Calculations with r2SCAN in Quantum ESPRESSO are carried out at several values of the biaxial strain in the (001) plane until the minimum direct gap of ZnS (zinc blende) lies within 0.003 eV of 2.535 eV. The geometries were taken from an earlier relaxation with PBE. Only the settings -2.4, -1.2, 0, +1.2 and +2.4 % may be used for the runs.

A first run at +1.2 % gives 2.412 eV. The value falls short of the target. As one run does not reveal the direction, −1.2 % is tried next, giving 2.527 eV. The change was in the right direction but too small, and −2.4 %, further along, is tried next, giving 2.534 eV. This falls within the tolerance of the target, so the search ends.